For ZrZnNi4 (F-43m), the aim is a uniaxial stress of 2.82 GPa, within 0.30 GPa, by adjusting the strain along [001] under uniaxial stress. Each run is calculated with LDA in SIESTA. Runs could be performed at -1.6, -0.8, +0.8 and +1.6 % and at no other settings.

At +0.8 %, the first run yields 1.47 GPa. It is known that more stretching needs more tensile stress. As the current value is too low, the next run uses +1.6 % and gives 3.01 GPa. With this value inside the tolerance, no further runs are needed. By interpolation between the runs, the setting for exactly 2.82 GPa is about +1.501 %.